Sought here is a crystal among 10 crystals of space group P2/m with a volume per atom of 13.237 Å³, within 0.300 Å³. Values come from PBEsol in VASP, one candidate at a time. Listed below: the known mean atomic mass of all candidates.

| candidate | mean atomic mass (u) |
|---|---|
| NaAgO4 | 32.48 |
| BaSrSb4O12 | 50.22 |
| TiNbW2O8 | 53.04 |
| AlInCu2O4 | 41.61 |
| In4Cu3Au | 105.86 |
| NbWMo2 | 117.16 |
| InAg7O4 | 77.83 |
| TaNbSe5 | 95.53 |
| ZrTiCr2N4 | 37.39 |
| Ca4SnPbO8 | 43.87 |

Earlier results for crystals of space group P2/m show that those with a higher mean atomic mass mostly have a larger volume per atom. This guides the choice.

For BaSrSb4O12, the first candidate, the volume per atom is 15.257 Å³.

Above target, so the search moves to a lower mean atomic mass: ZrTiCr2N4 at 37.39 u gives 9.489 Å³.

Drawing a straight line through the last two points suggests a mean atomic mass of roughly 45.73 u, so Ca4SnPbO8 (43.87 u) is next. It gives 13.318 Å³.

That matches the target of 13.237 Å³, so this is the crystal the search was looking for. Total: three runs.